Which biaxial strain in the (100) plane gives HfGeSn2O8 (Pmmm) a volume per atom of 11.760 Å³? We accept results within 0.020 Å³. The calculations use VASP with PBEsol. The available settings are -1.6, -0.8, 0, +0.8 and +1.6 %. Runs at any other setting are not possible.

The first setting is 0 %. It gives 11.627 Å³. From physics we know that stretching a crystal usually gives it more volume. The current value is too low, so we move to +0.8 %. The result is 11.752 Å³. This meets the target. The search is over after two runs.